We searched 13 crystals of space group P4/mcc for a crystal whose formation energy equals -0.72 eV/atom to within 0.10 eV/atom, calculating one candidate at a time with PBEsol in GPAW. Earlier calculations had given the mean nearest-neighbour distance of every candidate. These values are collected in the following table.

```
candidate	mean nearest-neighbour distance (Å)
TaTe4	2.8612
Ta4BC	2.4079
TaI4	2.9132
Sr2HfSnO6	2.1651
SbTe4	2.9234
TaSe4	2.5655
Hf4CoP	2.6605
Sr2ZrHfO6	2.1798
Nb4CoP	2.5397
NbTe4	2.8620
Sr2ZrTiO6	2.1067
Sr2HfTiO6	2.1058
CoW4P	2.4781
```

Among crystals of space group P4/mcc, earlier results showed that the formation energy was mostly higher where the mean nearest-neighbour distance was larger, and candidates were chosen accordingly. The search began with TaTe4, which gave -0.27 eV/atom. The result was too high, so a crystal with a smaller mean nearest-neighbour distance was chosen next: Hf4CoP, with a mean nearest-neighbour distance of 2.6605 Å. It gave -0.67 eV/atom. With this result, the crystal that was looked for had been found.